Search for the biaxial strain in the (111) plane that gives Ge (Ia-3) a target volume per atom

At which biaxial strain in the (111) plane does Ge (Ia-3) have a volume per atom of 20.244 Å³? A deviation of up to 0.040 Å³ is accepted. The search uses Tersoff calculations run in LAMMPS. Runs are possible only at the following settings: -3, -2, -1 and 0 %.

The first run is made at 0 %. It gives 20.981 Å³.

Status: the value is too high. Known relation: stretching a crystal usually gives it more volume. Next setting: -2 %. Result: 20.470 Å³.

Drawing a straight line through the last two runs puts the target at about -2.9 %. The run is made at -3 %, as close as possible. It gives 20.221 Å³.

The condition is fulfilled. No further runs are needed.

The table below lists all runs described above, in the order in which they were made.

| strain (%) | volume per atom (Å³) |
|---|---|
| 0 | 20.981 |
| -2 | 20.470 |
| -3 | 20.221 |